Matching a required minimum direct gap among crystals that contain germanium

The search is for a crystal among 12 crystals that contain germanium whose minimum direct gap is 1.220 eV, within 0.200 eV. Candidates are calculated one at a time with GLLB-SC in GPAW. The geometries come from an earlier relaxation with rev-vdW-DF2.

The following table gives the known mean atomic mass of every candidate.

```
candidate    structure  mean atomic mass (u)
Ge2NF           Pmn2_1                  44.6
GeSiO3             R-3                  29.7
GeSnO2            P4mm                  55.8
Sc2Ge2Se5        P-3m1                  70.0
Ge2SeS          Pmn2_1                  64.1
GeF2            rutile                  36.9
Sc2Ge2S5         P-3m1                  43.9
Ge2TeS             R3m                  76.2
Sc2Ge2Te5        P-3m1                  97.0
Ge2Sb4Te7Se         Cm                 114.6
CdGeO2            Pnma                  54.3
Y2Ge2Te5         P-3m1                 106.8
```

Previous results for crystals that contain germanium show mean atomic mass and minimum direct gap mostly moving in opposite directions, those with a higher mean atomic mass having a smaller minimum direct gap. This guides the selection.

For Ge2SeS, the first candidate, the calculated minimum direct gap is 1.724 eV.

To bring the value down, a crystal with a higher mean atomic mass is needed. Ge2TeS, with 76.2 u, gives 1.011 eV.

A straight line through the last two results suggests a mean atomic mass near 72.7 u. Sc2Ge2Se5, at 70.0 u, is the nearest remaining candidate and yields 1.316 eV.

With this result the search is complete after three runs, and this crystal is the one sought.